Which biaxial strain in the (10-10) plane brings the density of Mg3Cd3Te5Se (P3m1) to 4.540 g/cm³, give or take 0.010 g/cm³? Runs with PET-MAD-S 1.6 in UPET settle it. The available runs cover 0, +1.2, +2.4 and +3.6 % and nothing in between.

The search opens at +1.2 %, where the result is 4.622 g/cm³.

So far the result is too high, and stretching a crystal usually lowers its density. That points the search toward +2.4 %, where the value becomes 4.565 g/cm³.

That step went the right way but not far enough, so the next run goes further, to +3.6 %. It gives 4.509 g/cm³.

The search ends without a match. The target, 4.540 g/cm³, falls between the results for +2.4 % and +3.6 %, two adjacent settings, yet both miss it by more than the tolerance. The nearest result is 4.565 g/cm³, from +2.4 %. Drawing a straight line between the two results puts the target at roughly +2.9 %.